## Finding the shear strain between [001] and [110] that gives SiC (zinc blende) the wanted mean nearest-neighbour distance

We want the shear strain between [001] and [110] at which SiC (zinc blende) has a mean nearest-neighbour distance of 1.8647 Å, within 0.0009 Å. The calculations for this are done with PET-OMat-S+D3(BJ) in UPET. The available settings are 0, +1.2, +2.4 and +3.6 %, and runs can only be done at these values.

For a start, we try 0 %, which gives 1.8815 Å. Here is what we know so far: the first run used the end of the range, and its value is too high. The remaining settings all lie on one side of it. Trying +1.2 % next, we get 1.8760 Å. If we draw a straight line through the last two results, it hits the target at about +3.7 %. We run the nearest available setting, +3.6 %, and get 1.8642 Å. This falls within the tolerance, so the search is finished.